Calculations with GLLB-SC in GPAW are made for one candidate after another, to find which of 12 crystals that contain indium has an effective hole mass of 0.131 mₑ within 0.020 mₑ. The structures used were those relaxed previously with PBE, a separate method.

For each candidate, previous calculations provide the minimum direct gap, as shown below.

```
candidate,minimum direct gap (eV)
ScGaIn2N4 (P3m1),1.71
Al3InAs4 (P-43m),2.14
Al2InP3 (Cmc2_1),3.16
GaInN2 (Pmn2_1),1.02
AlIn4P5 (Imm2),1.79
ScInCu2O4 (P-31m),2.73
Ga5InN6 (R3),2.23
AlGa3In2N6 (Cm),1.98
AlIn2N3 (I-4m2),1.20
Al2InSb3 (P3m1),1.13
Al5InN6 (P3m1),2.58
AlIn2P3 (P3m1),2.10
```

Earlier results for crystals that contain indium show that those with a larger minimum direct gap mostly have a larger effective hole mass. This guides the choice of candidates.

The calculation for AlIn2N3, the first candidate, gives an effective hole mass of 0.241 mₑ.

The result exceeds the target, so the search turns to a smaller minimum direct gap. With Al2InSb3, whose minimum direct gap is 1.13 eV, the value is 0.140 mₑ.

This crystal is the one sought, and the search ends here.